This search finds the biaxial strain in the (0001) plane for which the volume per atom of Ti3Ta2NbC6 (P3m1) equals 10.59 Å³ within 0.02 Å³. Calculations: PBEsol, VASP 6.6.1. Calculations exist for 0, +0.8, +1.6 and +2.4 % and for no other settings.

First run: 0 %, giving 10.47 Å³. The current value is too low, and stretching a crystal usually gives it more volume. We therefore try +0.8 % and get 10.58 Å³. The run at +0.8 % gives 10.58 Å³, which meets the target of 10.59 Å³. In all, two runs were needed.